Here it is shown how one of 8 crystals of space group P3_121 can be found with a volume per atom within 0.600 Å³ of 12.743 Å³. Each calculation is made with SevenNet-l3i5+D3(BJ) in SevenNet and covers a single candidate. Each candidate has a known mean atomic mass, and these values are listed in the following table.

```
candidate  mean atomic mass (u)
Te                        127.6
GeO2                       34.9
AlAsO4                     27.7
CO2                        14.7
SiO2                       20.0
BeF2                       15.7
SnO2                       50.2
Se                         79.0
```

For crystals of space group P3_121, the mean atomic mass and the volume per atom have mostly risen together in earlier results: a higher mean atomic mass went with a larger volume per atom. The next candidate is chosen on this basis. First, GeO2 is calculated, and a value of 13.763 Å³ is found. The value is too high. The next candidate is therefore AlAsO4, whose mean atomic mass of 27.7 u is lower, and 13.694 Å³ is found for it. The result lies above the target. For this reason SiO2 is taken next, as its mean atomic mass is lower (20.0 u). A value of 12.616 Å³ is obtained. The target, 12.743 Å³, is met within the tolerance, so the search ends with this crystal after three runs.